We're looking among 14 crystals of four elements for one with a band gap of 2.96 eV, to within 0.10 eV. We work through them one by one, using r2SCANh in VASP 6.6.1.

Earlier calculations give us the volume per atom for each candidate, listed here:

| candidate | structure | volume per atom (Å³) |
|---|---|---|
| Sr2NbAlO6 | Fm-3m | 11.716 |
| HfZnCu2S4 | I-4 | 19.755 |
| Mg2NbAlO6 | Fm-3m | 10.700 |
| LiAgB2S4 | I-4 | 15.417 |
| Ca2NbAlO6 | Fm-3m | 11.187 |
| Li2CdSiTe4 | I-42m | 30.381 |
| Sc2AgAsSe2 | I-4m2 | 27.798 |
| Li2CdSnS4 | I-42m | 22.557 |
| CdCu2SiTe4 | I-42m | 27.898 |
| NaGa2AgSe4 | I-4 | 25.590 |
| CdAu2SiTe4 | I-42m | 30.514 |
| In2AgAsSe2 | I-4m2 | 28.049 |
| Cu2ZnSnS4 | I-4 | 19.803 |
| NbAlPb2O6 | Fm-3m | 11.974 |

In crystals of four elements, the trend from earlier results is that the band gap is mostly smaller where the volume per atom is larger. We'll let that guide the choice.

First up is CdAu2SiTe4: 0.40 eV.

Since the result is below the target, we pick LiAgB2S4 with its smaller volume per atom of 15.417 Å³. That gives 2.96 eV.

LiAgB2S4 works, with 2.96 eV. We needed two runs to find it.